The goal is the pressure that brings the mean nearest-neighbour distance of GaN (wurtzite) to 1.9192 Å, with a tolerance of 0.0010 Å. The runs use LDA in CP2K 2026.2. Only the settings 0, 3, 6 and 9 GPa are available for runs.

At 0 GPa, the first calculation yields 1.9373 Å. The current result is too high, and pressure usually brings the atoms closer together. The next run therefore uses 3 GPa and yields 1.9280 Å. A straight line through the two latest results meets the target near 5.8 GPa, so the next run uses 6 GPa and returns 1.9192 Å. This value falls within the tolerance, and the search concludes.

For reference, the following table lists the runs described above in chronological order.

```
pressure (GPa)  mean nearest-neighbour distance (Å)
0                                            1.9373
3                                            1.9280
6                                            1.9192
```